The aim is to find, among 14 crystals that contain oxygen, one with an elastic constant C44 of 70.7 GPa, within 4.0 GPa. Candidates are calculated one by one with PBEsol in GPAW 26.7.0.

Earlier calculations give the formation energy of each candidate:

| candidate | formation energy (eV/atom) |
|---|---|
| CaSiO3 (cubic perovskite) | -2.912 |
| Ba2TiNbO6 (Fm-3m) | -3.094 |
| Mg3ZnO4 (Pm-3m) | -2.422 |
| Ni3Pb2O2 (R-3m) | -0.416 |
| Sr3SnO (Pm-3m) | -1.570 |
| AlInO3 (R3c) | -2.311 |
| BaTeO4 (I4_1/a) | -1.804 |
| TiO2 (I4_1/amd) | -3.109 |
| SrMgO2 (P4/mmm) | -2.431 |
| Mg2ZnCdO4 (P3m1) | -1.914 |
| BaCa3O (Pm-3m) | -0.811 |
| Sr3SeO2 (P-3m1) | -2.415 |
| K2NbSbO6 (Fm-3m) | -2.141 |
| CaTaNO2 (P4/mmm) | -2.332 |

Earlier results for crystals that contain oxygen suggest that a higher formation energy usually comes with a lower elastic constant C44. The search uses this. First: Ni3Pb2O2. Result: 32.2 GPa. Since the value is too low, BaCa3O is tried next for its lower formation energy of -0.811 eV/atom. It gives 22.5 GPa. BaCa3O goes against the rule of thumb: its result lies further from the target. The formation energy alone does not decide. The search goes on. Since the value is too low, BaTeO4 is tried next for its lower formation energy of -1.804 eV/atom. It gives 25.1 GPa. The result falls short of the target, so a crystal with a lower formation energy follows. SrMgO2, with -2.431 eV/atom, gives 72.4 GPa. The result lies within the tolerance, so this is the crystal being sought.